Here the search runs over crystals, not settings: 12 crystals that contain tantalum, each calculated in turn with PBEsol in Quantum ESPRESSO, until one has a mean nearest-neighbour distance of 2.668 Å within 0.030 Å.

Here are the candidates with their known mean atomic mass:

| candidate | structure | mean atomic mass (u) |
|---|---|---|
| ZrTaVSi6 | P2 | 55 |
| ScTaFeRu | P4mm | 96 |
| Sr2TaFeO6 | P4/mmm | 51 |
| ScTaO4 | Cmc2_1 | 48 |
| Ta2W3C2N3 | P3m1 | 98 |
| TaSn | zinc blende | 150 |
| Hf2TaNbN4 | Pmm2 | 86 |
| TaC | P6_3mc | 96 |
| Ti2Ta2NbVC6 | Amm2 | 56 |
| TaPtRu2 | Heusler | 145 |
| MgTa2O6 | P-42_1m | 54 |
| TaW2Mo | P4/mmm | 161 |

In earlier results for crystals that contain tantalum, the mean nearest-neighbour distance mostly rises with the mean atomic mass, so a higher mean atomic mass points to a larger mean nearest-neighbour distance. This guides our choice. Candidate one is Sr2TaFeO6, and its mean nearest-neighbour distance is 2.093 Å. The result is below the target, so we move to a higher mean atomic mass. The crystal TaSn, at 150 u, gives 2.699 Å. A linear estimate from the last two results points to a mean atomic mass near 145 u. The closest remaining candidate is TaPtRu2, at 145 u, which gives 2.684 Å. That meets the target: TaPtRu2 gives 2.684 Å. The search took three runs.